**Locating the pressure at which HfN (rock salt) reaches a set density**

At which pressure does the density of HfN (rock salt) reach 14.1 g/cm³, within 0.1 g/cm³? We answer this with PBE calculations in CP2K 2026.2. We can run the calculation at 0, 5, 10 and 20 GPa, but not at any other setting.

The first run, at 0 GPa, gives 13.8 g/cm³. Setting 10 GPa is tried next and gives 14.3 g/cm³. The choice follows from the last result being too low, since pressure raises the density.

A straight line through the last two runs reaches the target at about 6.0 GPa. The nearest available setting is 5 GPa, which gives 14.1 g/cm³. With this, the target is met and the search is complete.